Task: find the strain along [0001] under uniaxial stress at which Si2Ge (P3m1) has a mean nearest-neighbour distance of 2.365 Å (tolerance 0.001 Å). Calculations are run with PBEsol in Quantum ESPRESSO 7.5. No settings other than -1, 0, +1 and +2 % can be run.

A first run at +2 % gives 2.385 Å. Result so far: too high. It is known that stretching a crystal usually moves its atoms apart. Accordingly, +1 % was run next and gave 2.378 Å. The linear estimate is about -0.9 %. Nearest setting: -1 %. Result: 2.365 Å. This is within the tolerance, and the search ends.